Here is a search problem. Which of these 9 crystals that contain copper has a longitudinal speed of sound of 3.16 km/s to within 0.07 km/s? We answer it with UPET at the PET-MAD-S 1.6 level, one candidate after another.

The candidates and their known mean atomic mass are as follows.

```
candidate   structure  mean atomic mass (u)
CuAu3Sn4        P-3m1                   141
Cu2RuMo        P4/mmm                    81
CuAg2Sn         P-6m2                    99
Cu2SiSeS2        Imm2                    50
InCuPdBi         P3m1                   123
CaCuAs         P4/nmm                    60
InCuSeS          Pmm2                    72
Al3Cu      Cu3Au type                    36
LuMgCuAs2        P3m1                    83
```

To choose the next candidate, we use a trend from earlier results for crystals that contain copper: where the mean atomic mass is higher, the longitudinal speed of sound is mostly lower.

As a first try we take LuMgCuAs2. The calculated longitudinal speed of sound is 4.27 km/s.

Too high a result points to a higher mean atomic mass, and InCuPdBi, at 123 u, is calculated next, yielding 3.35 km/s.

A straight line through the last two results puts the target at a mean atomic mass of about 131 u. Of the remaining candidates, CuAu3Sn4 comes nearest (141 u), and it gives 3.19 km/s.

So this crystal is the one we were looking for.